**Finding the biaxial strain in the (001) plane that gives LaSe (rock salt) a target density**

Target: a density of 6.396 g/cm³ for LaSe (rock salt), within 0.009 g/cm³. The biaxial strain in the (001) plane is varied in PBEsol runs with CP2K 2026.2. Runs are possible only at 0, +0.5, +1 and +1.5 %.

At 0 %, the first run gives 6.516 g/cm³. Because stretching a crystal usually lowers its density, a value that is too high points to +0.5 % as the next setting. It gives 6.458 g/cm³. From the last two runs, a straight line points to about +1.03 %. Running at the nearest setting, +1 %, gives 6.401 g/cm³. The result is within tolerance, which ends the search after three runs.

The table lists every run from this page in the order it was made.

| strain (%) | density (g/cm³) |
|---|---|
| 0 | 6.516 |
| 0.5 | 6.458 |
| 1 | 6.401 |